This section searches 14 films with (010) faces for an electron affinity of 4.7 eV, within 0.1 eV. Each candidate is calculated in turn with PBEsol in VASP.

The following table gives the band gap of each candidate. The values come from earlier calculations.

| candidate | crystal structure | film | band gap (eV) |
|---|---|---|---|
| Li3AuS2(010) | Ibam | 5.6 Å | 2.355 |
| Al2GaBSb2As2(010) | Cm | 8.0 Å | 0.764 |
| SiGe4Sn(010) | Imm2 | 6.2 Å, H-capped | 0.950 |
| AlGa2As2P(010) | Cm | 4.0 Å | 1.707 |
| Al3As2P(010) | Cc | 6.0 Å | 0.181 |
| MgCdHgTe3(010) | Imm2 | 4.6 Å | 1.649 |
| AlAgO2(010) | Pna2_1 | 10.3 Å | 0.779 |
| AlGa2Sb2As(010) | Imm2 | 4.2 Å | 1.040 |
| ZrO2(010) | Pca2_1 | 15.2 Å | 3.398 |
| HfO2(010) | – | 8 Å, Hf at the surface | 1.959 |
| AlGaIn4N6(010) | Cm | 10.2 Å | 0.722 |
| HfTiO4(010) | P2_12_12 | 10.2 Å | 2.892 |
| AlGa4As4P(010) | Cm | 6.0 Å | 0.180 |
| SiGeP2(010) | Cm | 6.9 Å | 0.303 |

Among films with (010) faces, a larger band gap mostly goes with a smaller electron affinity. The search uses this to pick candidates.

1. A first calculation for Al3As2P(010) yields an electron affinity of 5.2 eV.
2. This is above the target. The next crystal is Al2GaBSb2As2(010), whose band gap of 0.764 eV is larger. It gives 4.3 eV.
3. A straight line through the last two results puts the target at a band gap of about 0.505 eV. Among the remaining candidates, SiGeP2(010) comes nearest, at 0.303 eV. It gives 4.7 eV.

The result matches the target of 4.7 eV within the tolerance. The search ends with this crystal.